We sought which of 9 crystals that contain yttrium has an effective electron mass of 0.307 mₑ, within 0.020 mₑ, calculating the effective electron mass one candidate at a time with SCAN in VASP. The geometries were taken from earlier relaxations performed with PBEsol.

Table entries below give the band gap of each candidate as known from earlier calculations.

```
candidate   structure  band gap (eV)
YScTaNbO8          P2          4.140
KYZr2O6        P4/mmm          3.258
YSc3In3N7         R3m          1.197
LaYTe3           P3m1          1.000
YScN2           Fd-3m          0.336
YNbPb2O6        Fm-3m          2.571
La3YSc4O12      Im-3m          3.120
YSc2AlN4           P1          0.805
Y2Ge2Te5        P-3m1          0.916
```

The choice among the candidates is guided by earlier results for crystals that contain yttrium, in which a larger band gap mostly came with a larger effective electron mass.

A first calculation for LaYTe3 gives 0.383 mₑ.

With the result above the target, we turned to YSc2AlN4, whose band gap of 0.805 eV is smaller, and found 0.308 mₑ.

This matches the target of 0.307 mₑ within the tolerance, so this crystal is the one in question.